The task is to find the shear strain between [110] and [001] at which GaN (zinc blende) has a minimum direct gap of 2.76 eV, within 0.01 eV, using GLLB-SC calculations in GPAW. Before these calculations, the crystal structures had been relaxed with r2SCAN. Here the choice is restricted: a run can be set up at 0, +1.5, +3 and +4.5 %, but nowhere else.

Starting at 0 %, the calculation gives 3.00 eV.

With the first run at a limit of the range and its value too high, the remaining candidates all lie on one side. Trying +3 % next gives 2.84 eV.

A straight line through the last two runs reaches the target at about +4.5 %. The nearest available setting is +4.5 %, which gives 2.76 eV.

This lands close enough to the target of 2.76 eV, and the search stops there.

The table below lists every run described above, in the order in which it was made.

```
strain (%)  minimum direct gap (eV)
0                              3.00
3                              2.84
4.5                            2.76
```